**Matching a specified density of states near the Fermi level among films that contain titanium**

Objective: identify which of 10 films that contain titanium has a density of states near the Fermi level of 0.484 states/eV per atom, within 0.020 states/eV per atom. The density of states near the Fermi level is calculated for one candidate at a time with r2SCAN in VASP.

Earlier calculations give the following values of mean nearest-neighbour distance for the candidates.

| candidate | crystal structure | film | mean nearest-neighbour distance (Å) |
|---|---|---|---|
| TiNbSi2Ge2(100) | C2 | 8.5 Å | 2.53 |
| ZrTi2(11-20) | P-6m2 | 4.7 Å | 2.76 |
| TiMoC2(10-10) | R-3m | 3.5 Å | 2.03 |
| TiNbGe4(110) | F222 | 6.5 Å | 2.54 |
| ZrTi2CN2(110) | I4mm | 6.6 Å | 2.10 |
| TiSi(100) | Cmmm | 9.0 Å | 2.63 |
| TiAl3(111) | Cu3Au type | 9.1 Å | 2.73 |
| ZrTiCN(110) | P4/mmm | 11.2 Å | 2.16 |
| TiNbCu2(110) | P4mm | 6.6 Å | 2.54 |
| Ti2CuRu(110) | P4/mmm | 8.6 Å | 2.57 |

Among films that contain titanium, a larger mean nearest-neighbour distance has mostly gone with a higher density of states near the Fermi level in earlier results. The next candidate is chosen on this basis.

For TiNbCu2(110), the first crystal calculated, the density of states near the Fermi level comes out as 0.927 states/eV per atom.

The value is too high. ZrTi2CN2(110), with its smaller mean nearest-neighbour distance of 2.10 Å, is calculated next and yields 0.285 states/eV per atom.

The two most recent results, on a straight line, reach the target at a mean nearest-neighbour distance of approximately 2.24 Å. Calculated next: ZrTiCN(110) (2.16 Å), with 0.354 states/eV per atom.

Since the value falls short of the target, the search moves to a larger mean nearest-neighbour distance. TiNbSi2Ge2(100), at 2.53 Å, gives 0.497 states/eV per atom.

This is the crystal that was looked for. No further candidates are examined.